The task is set for MgZnO2 (Cm). At which biaxial strain in the (001) plane does its minimum direct gap come to 1.80 eV, within 0.01 eV? Calculations with PBE+D3(BJ) in CP2K are used to answer this. Before these calculations, the structures had been relaxed with PBEsol. The runs are limited to -3, -1.5, 0, +1.5 and +3 %.

At 0 %, a first value of 1.87 eV is obtained. The value is too high. Which way to go cannot be told from one run. A second run at -1.5 % gives 1.91 eV. From a linear estimate, the target is expected near +2.6 %. So +3 % is used, as the closest setting. The result is 1.70 eV. A straight line through the last two results points to about +0.9 %. The closest available setting, +1.5 %, gives 1.80 eV. This lies within the tolerance of the target. The search is finished after four runs.